At what thickness of a hydrogen-capped film with (110) faces does the band gap of SnC (zinc blende) come to 2.05 eV, within 0.06 eV? Calculations with PBEsol in GPAW 26.7.0 answer this. The available settings are limited to 3.6, 5.3, 7.1 and 8.9 Å.

Starting at 8.9 Å, the result is 1.73 eV.

The first run already used a setting at one end of the range, and its result came out too low. That leaves only the settings on one side, so the next run uses 7.1 Å, which gives 2.09 eV. That is within the tolerance, so the search ends here.